**The density of TaW2Mo3 (Pm) as a function of strain along [100] under uniaxial stress**

The aim is to find the strain along [100] under uniaxial stress that brings the density of TaW2Mo3 (Pm) to 14.33 g/cm³, within 0.01 g/cm³. Each run is an EAM calculation in LAMMPS. For reference, the available settings are -1.5, -0.75, 0, +0.75 and +1.5 %, and no others.

At −1.5 %, the first calculation yields 14.50 g/cm³. The value so far is too high. Since stretching a crystal usually lowers its density, the next run moves to −0.75 %, which gives 14.46 g/cm³. From the last two runs, a linear estimate gives roughly +1.69 %. The next run is at +1.5 %, the nearest available setting, with a result of 14.33 g/cm³. The result meets the target within the tolerance, which ends the search after three runs.